# Films with (001) faces that contain oxygen: locating a target ionisation energy

Calculations with PBE in VASP, done one candidate at a time, are used to find which of 8 films with (001) faces that contain oxygen has an ionisation energy of 3.81 eV within 0.10 eV.

From earlier calculations, the mean nearest-neighbour distance of every candidate is already known:

| candidate | crystal structure | film | mean nearest-neighbour distance (Å) |
|---|---|---|---|
| NbInO4(001) | P2/c | 10.4 Å | 1.95 |
| SiGeO4(001) | P2/c | 9.3 Å | 1.73 |
| Mg4ZnO5(001) | Immm | 15.1 Å | 2.08 |
| Ba2PbO4(001) | I4/mmm | 6.7 Å | 2.38 |
| La2SO6(001) | C2/c | 4.0 Å | 1.81 |
| LuTaO4(001) | P2/c | 5.2 Å | 1.92 |
| NiWO4(001) | P2/c | 9.9 Å | 1.86 |
| LuNbO4(001) | P2_1 | 16.0 Å | 2.01 |

In earlier results for films with (001) faces that contain oxygen, crystals whose mean nearest-neighbour distance is larger mostly had a lower ionisation energy. The search follows this rule within the family.

1. Starting with LuTaO4(001) gives 6.75 eV.
2. Since the result exceeds the target, Ba2PbO4(001) follows, its mean nearest-neighbour distance being larger at 2.38 Å. The result is 3.74 eV.

The search ends here, since this crystal meets the target of 3.81 eV.